I sought the pressure at which the Fermi velocity of Mo (bcc) comes to 8.148 ×10⁵ m/s with a tolerance of 0.020 ×10⁵ m/s, running AM05 calculations in VASP at several settings. Calculations are available only at the following settings: 0, 5, 10 and 15 GPa.

At 0 GPa, the starting point, the result is 8.021 ×10⁵ m/s.

I began at one end of the range of settings, and the result there was too low. All remaining candidates lie on the opposite side, so the second run uses 5 GPa. It gives 8.153 ×10⁵ m/s.

With this result inside the tolerance, no further runs are needed. The search took two runs.

Interpolation between the calculated points places exactly 8.148 ×10⁵ m/s at approximately 4.81 GPa.